Locating the biaxial strain in the (001) plane at which Nb (bcc) reaches the wanted density

This search fixes the biaxial strain in the (001) plane for which Nb (bcc) reaches a density of 8.68 g/cm³, give or take 0.01 g/cm³. Calculations: r2SCAN+SOC, the unnamed code. We can run the calculations only at -1.5, -0.75, 0, +0.75 and +1.5 %.

We start at 0 % and get 8.57 g/cm³. So far the value is too low, and stretching a crystal usually lowers its density. This points to -1.5 % as the next setting. It gives 8.68 g/cm³. This meets the target of 8.68 g/cm³, so no further runs are needed.